The question addressed here is at which biaxial strain in the (001) plane the mean nearest-neighbour distance of Hf2SiGeO8 (I-4) reaches 1.8006 Å, within 0.0007 Å, and it is answered by PBEsol calculations in VASP. Calculations are available only at 0, +0.5, +1 and +1.5 %, so the answer can be given only in terms of these settings.

The first setting tried is 0 %, which gives 1.7864 Å. The value obtained so far is too low, and since stretching a crystal usually moves its atoms apart, the next run was placed at +1 %, which gave 1.7956 Å. A linear estimate from the two latest runs gives about +1.54 % for the target, and the nearest available setting, +1.5 %, produces 1.8002 Å. No further calculation is required, as this result already lies within the tolerance.

All of the calculations mentioned in this section are gathered in the following table, which preserves the order in which they were made.

| strain (%) | mean nearest-neighbour distance (Å) |
|---|---|
| 0 | 1.7864 |
| 1 | 1.7956 |
| 1.5 | 1.8002 |